This workflow looks for the strain along [0001] under uniaxial stress that brings the mean nearest-neighbour distance of Al3AsP2 (P3m1) to 2.3950 Å, allowing a deviation of 0.0010 Å, and answers the question with SevenNet-0 calculations in SevenNet. The available settings are -1.5, -0.75, 0, +0.75 and +1.5 %, and runs at any other setting are not possible.

At 0 %, the starting point, the result is 2.3897 Å. It is known that stretching a crystal usually moves its atoms apart. With the value so far too low, the workflow continues on the side this indicates and calculates +1.5 %, which yields 2.4010 Å.

A linear estimate based on the last two runs gives about +0.70 %, and the run at the nearest available setting, +0.75 %, results in 2.3952 Å. The value is close enough to the target, and the workflow ends the search at this point.